For SiO2 (P6_222), the question is which biaxial strain in the (10-10) plane gives a minimum direct gap of 5.78 eV, to within 0.01 eV. It is answered with PBE calculations in VASP 6.6.1. The choice of setting is confined to -0.8, 0, +0.8 and +1.6 %.

First run: 5.73 eV at 0 %.

As the value is too low and the direction is not yet known, the next run is at +0.8 %. It yields 5.66 eV.

A linear estimate from the last two runs puts the target near -0.57 %. The closest setting available, -0.8 %, gives 5.78 eV.

This is within the tolerance, so the search ends.